The minimum direct gap of SrTiO3 (cubic perovskite) should reach 2.004 eV, within 0.010 eV. The shear strain between [001] and [110] needed for this is found from vdW-DF-C09 calculations in SIESTA 5.4.2. Calculations are available only at the following settings: 0, +1.5, +3 and +4.5 %.

The run at 0 % comes first and gives 2.220 eV. A value that is too high at an extreme setting leaves one direction open. The search moves to +3 %, which gives 2.079 eV. Drawing a straight line through the last two results puts the target near +4.6 %. At +4.5 %, the nearest setting, the value is 2.003 eV. With this value inside the tolerance, the search is complete after three runs.